At which biaxial strain in the (100) plane does the strain normal to the plane of SrTiSnPbO6 (I-4) reach 1.3 %, within 0.1 %? Calculations with LDA in GPAW answer this. The settings available for runs are -1.5, -0.75, +0.75 and +1.5 %, and no others.

First run: at −0.75 %, the value is 0.7 %.

The current value is too low. The next setting follows from physics, because a crystal that is stretched in a plane usually gets thinner across it. We choose −1.5 %. It yields 1.3 %.

This falls within the tolerance of the target value, 1.3 %. The search ends after two runs.